## Adjusting pressure to reach a target volume per atom in Ir (fcc)

Calculations at the PBEsol level in GPAW 26.7.0 are used here to find at which pressure the volume per atom of Ir (fcc) equals 13.7 Å³, within 0.1 Å³. Runs are possible only at the following settings: 0, 5, 10 and 20 GPa.

At 0 GPa, the first result is 14.0 Å³. At present the value is too high. Physics tells us that pressure lowers the volume per atom, so 5 GPa comes next. Its result is 13.9 Å³. The last change moved toward the target without reaching it, and 10 GPa, further on, gives 13.7 Å³. That is close enough to 13.7 Å³, and the search stops after three runs.